This part of the data set asks which of 16 crystals of space group Amm2 has a band gap of 4.36 eV, within 0.10 eV. The band gap is calculated for one candidate at a time with G0W0@PBE in VASP 6.6.1. The calculations use structures that had first been relaxed with PBEsol.

For every candidate, the mean atomic mass is already known. It is given in the following table.

| candidate | mean atomic mass (u) |
|---|---|
| In4AsP3 | 78.4 |
| GeSnO3 | 47.9 |
| BaSn2PbO6 | 67.8 |
| Mg3CdO4 | 31.2 |
| BaTi2SnO6 | 44.8 |
| AlIn3P4 | 61.9 |
| Mg4H7F | 10.3 |
| SrTiO3 | 36.7 |
| AlGaB2N4 | 21.8 |
| Al2Ga2AsP3 | 45.2 |
| BaNa3Sr2P3 | 52.7 |
| Ga3AlN4 | 36.5 |
| TaSbO5 | 54.7 |
| HfTiPb2S6 | 83.3 |
| Al3InAs4 | 61.9 |
| PbTiO3 | 60.6 |

Among crystals of space group Amm2, earlier results suggest that the band gap mostly falls as the mean atomic mass rises. The search uses this to choose the next candidate.

The search begins with In4AsP3, which gives 0.84 eV.

The last result is too low, so a crystal with a lower mean atomic mass is next: Mg3CdO4, whose mean atomic mass is 31.2 u. It gives 3.33 eV.

By a linear estimate from the last two results, the target corresponds to a mean atomic mass near 11.7 u. The closest remaining candidate is Mg4H7F (10.3 u), which yields 6.25 eV.

Drawing a straight line through the last two points gives a mean atomic mass of roughly 23.8 u for the target, and the nearest remaining candidate, AlGaB2N4 (21.8 u), yields 4.40 eV.

This crystal meets the target of 4.36 eV, which ends the search.